This study searches among 12 films with (11-20) faces for one with an ionisation energy of 5.24 eV, to within 0.09 eV, calculating candidates one by one with PBE in Quantum ESPRESSO. Earlier calculations provide the band gap for every candidate. These values are collected in the following table.

```
candidate          crystal structure             film  band gap (eV)
ZnCdSe2(11-20)                  P3m1            8.4 Å            1.7
Li4BrCl3(11-20)                 R-3m            7.4 Å            4.7
Ga3AlN4(11-20)                  P3m1            6.4 Å            1.9
ZnSnO3(11-20)                    R3c            8.0 Å            0.9
Si2Ge3Sn(11-20)                 P3m1  6.1 Å, H-capped            1.3
ScGaO3(11-20)                    R3c           10.5 Å            2.7
Li3LaSbP(11-20)                 P3m1            8.9 Å            0.8
AlGa2InAs4(11-20)                R3m           10.3 Å            0.9
LiBC(11-20)                 P6_3/mmc            6.9 Å            1.1
BN(11-20)                   wurtzite            7.7 Å            4.0
In2CS(11-20)                     R3m            5.8 Å            0.4
GaInAsN(11-20)                   R3m            5.6 Å            0.2
```

Among films with (11-20) faces, a larger band gap has mostly gone together with a higher ionisation energy in earlier results, and the search uses this as a guide. The first calculation, for Si2Ge3Sn(11-20), yields an ionisation energy of 4.75 eV. The result lies below the target, so the next choice is Ga3AlN4(11-20), with a larger band gap of 1.9 eV. This gives 5.87 eV. Joining the last two results with a straight line points to a band gap of about 1.6 eV. Among those still untried, ZnCdSe2(11-20) (1.7 eV) is nearest, and its result is 5.83 eV. The search for a crystal with a target of 5.24 eV stops here without a result. Judging from the computed values and the guiding rule, such a crystal would need a band gap between 1.3 eV and 1.7 eV, and no candidate left to try lies in that interval. The nearest value came from Si2Ge3Sn(11-20), which reached 4.75 eV.